**Search over biaxial strain in the (110) plane for a given density of Au2Pb (cubic Laves)**

The question addressed here is at which biaxial strain in the (110) plane the density of Au2Pb (cubic Laves) comes to 15.649 g/cm³, allowing a deviation of 0.020 g/cm³. Calculations with SCAN, run in VASP 6.6.1, are used to answer it. Runs can be carried out at 0, +1.2, +2.4 and +3.6 % and at no other settings.

Starting at 0 %, the value obtained is 15.792 g/cm³. The value so far was too high, and since stretching a crystal usually lowers its density, the search moved to +2.4 %, which gave 15.521 g/cm³.

Drawing a straight line through the two most recent results puts the target at about +1.3 %. The closest setting that can be used is +1.2 %, which gives 15.650 g/cm³. That result lies close enough to the target of 15.649 g/cm³, and no further runs were needed.